## A search among crystals that contain iron for a given volume per atom

We calculate the volume per atom of 10 crystals that contain iron one after the other with PBE in VASP 6.6.1, until a value lies within 0.4 Å³ of 12.0 Å³. The following table gives the known mean atomic mass of every candidate.

```
candidate     structure  mean atomic mass (u)
FeBC              P-6m2                 26.22
LiYFe              Pnma                 50.56
SrFeNO2          P4/mmm                 37.89
GaFe2P             P2_1                 53.10
Tb3Fe2Pd2Pb4       Immm                148.19
FeCoSi            P-3m1                 47.62
Fe3NiPdPt          Pmm2                 87.95
TmFeNiSi3        I4/mmm                 61.29
MnFe4GeB2        I4/mcm                 46.57
HoGa3Fe          P4/mmm                 85.99
```

The search draws on a trend seen earlier for crystals that contain iron: a higher mean atomic mass mostly comes with a larger volume per atom.

The search begins with Fe3NiPdPt, which gives 13.1 Å³. That is too high, so a crystal with a lower mean atomic mass comes next: HoGa3Fe, with a mean atomic mass of 85.99 u. It gives 17.0 Å³. For HoGa3Fe, the rule of thumb fails: the result moved away from the target. The mean atomic mass alone does not settle the matter, so the search goes on. Since the value is above the target, the next candidate has a lower mean atomic mass: FeCoSi at 47.62 u, giving 10.9 Å³. The last two results, on a straight line, place the target near a mean atomic mass of 54.54 u. We take GaFe2P, the closest of the rest at 53.10 u, and obtain 11.9 Å³. This crystal fits the requirement within the tolerance, which completes the search after four runs.